### Picking a crystal by formation energy among crystals that contain silicon

I wanted one of 17 crystals that contain silicon with a formation energy of -2.61 eV/atom, within 0.10 eV/atom. The candidates were calculated one by one with PBEsol in the unnamed plane-wave code.

These are the mean nearest-neighbour distance values from earlier calculations, one per candidate:

```
candidate	structure	mean nearest-neighbour distance (Å)
Co3Pd2Si10	R-3m	2.3146
TaVSi	P4/nmm	2.4815
La2Si2O7	P2_1/m	1.7608
ZnAu2SiSe4	I-4	2.3980
YFeSi	P4/nmm	2.4856
NiPt5SiGe3	Amm2	2.4664
Si7Ge	R3m	2.3560
Cd2SiGeAs2P2	C2	2.3702
SiF3	Fm-3m	1.7639
Co3Pd2Si3Ge2	Cmmm	2.3665
ZrHf2SiO8	Amm2	1.9061
ZnGa2SiN4	I-42m	1.8370
ZrPtSi2Ge2	C2	2.6263
Sc2Si2O7	C2/m	1.7127
Zr2SiSnO8	Cmm2	1.9177
HfTi2SiO8	Pm	1.8874
CoNiPt2Si4	Pm	2.3146
```

What helps here is that, in earlier results for crystals that contain silicon, a larger mean nearest-neighbour distance has mostly come with a higher formation energy. So the mean nearest-neighbour distance can guide which one to check. Starting with CoNiPt2Si4, the calculated formation energy is -0.70 eV/atom. That's too high, so next is a crystal with a smaller mean nearest-neighbour distance: ZnGa2SiN4, at 1.8370 Å. It gives -0.74 eV/atom. Since the result is above the target, I picked a crystal with a smaller mean nearest-neighbour distance, Sc2Si2O7 with 1.7127 Å, and got -3.25 eV/atom. A straight line through the last two results puts the target at a mean nearest-neighbour distance of about 1.7444 Å. Of the candidates left, La2Si2O7 is closest (1.7608 Å), and it gives -3.26 eV/atom. La2Si2O7 went in the opposite direction to what the mean nearest-neighbour distance suggested, so the mean nearest-neighbour distance is only a rough guide. Since the result is below the target, I picked a crystal with a larger mean nearest-neighbour distance, SiF3 with 1.7639 Å, and got -2.61 eV/atom. It's within the tolerance, so this is the one. Total: five runs.